### Selection of a crystal by Debye temperature from crystals of two elements

We sought, among 12 crystals of two elements, a crystal with a Debye temperature of 365.4 K to within 10.0 K. Candidates were calculated one after another with SevenNet-l3i5 using SevenNet 0.13.0. The mean nearest-neighbour distance of each candidate, known from earlier calculations, is listed in the following table.

| candidate | structure | mean nearest-neighbour distance (Å) |
|---|---|---|
| Au3Pt | Cu3Au type | 2.905 |
| Co5Pd | P4/mmm | 2.492 |
| GaAs | zinc blende | 2.491 |
| ZrO2 | P4_2/nmc | 2.095 |
| InC | rock salt | 2.421 |
| InN | rock salt | 2.355 |
| Ru4W | I4/m | 2.719 |
| Si11Pb | P3m1 | 2.406 |
| Ag2Pd7 | P-31m | 2.787 |
| InSb | zinc blende | 2.877 |
| Si3Sn | P-4m2 | 2.453 |
| SnTe2 | Fd-3m | 2.986 |

For crystals of two elements, earlier results indicate that the Debye temperature is mostly lower where the mean nearest-neighbour distance is larger. The search made use of this relation.

The calculation for Si3Sn, taken first, gives 353.1 K. With the value below the target, the search moved to Si11Pb, a crystal with a smaller mean nearest-neighbour distance (2.406 Å), which gives 372.4 K. Thus Si11Pb, with a result of 372.4 K, fulfils the target of 365.4 K.